We look for the biaxial strain in the (110) plane that brings the strain normal to the plane of C (Ia-3) to -0.26 %, allowing a deviation of 0.06 %. The runs are SCC-DFTB calculations carried out in DFTB+. Calculations are available only at -2.4, -1.2, +1.2 and +2.4 %, so the answer has to be chosen from among these settings.

The first run, at -1.2 %, gives 0.31 %.

The result up to now is too high. It is known that a crystal that is stretched in a plane usually gets thinner across it, so the setting should be changed in that sense, and we therefore try +2.4 %, obtaining -0.52 %.

A linear estimate based on the last two runs gives about +1.3 %. The nearest possible setting, +1.2 %, yields -0.27 %.

The result agrees with -0.26 % to within the tolerance, and no further runs are needed.